Using PBEsol in VASP 6.6.1, we look for the pressure that brings the shear modulus of ScS (rock salt) to 66.0 GPa, within 0.5 GPa. Keep in mind, though, that runs are possible at 0, 2.5, 5 and 7.5 GPa and nowhere in between.

Beginning at 7.5 GPa, the result is 69.3 GPa.

The first run lay at the limit of the available settings, and its value is too high. Of the settings left, 2.5 GPa is taken next. The result is 62.9 GPa.

Drawing a straight line through the last two points puts the target near 4.9 GPa, so we go to 5 GPa, the closest available setting, and get 66.2 GPa.

This lands close enough to 66.0 GPa, so we are done after three runs.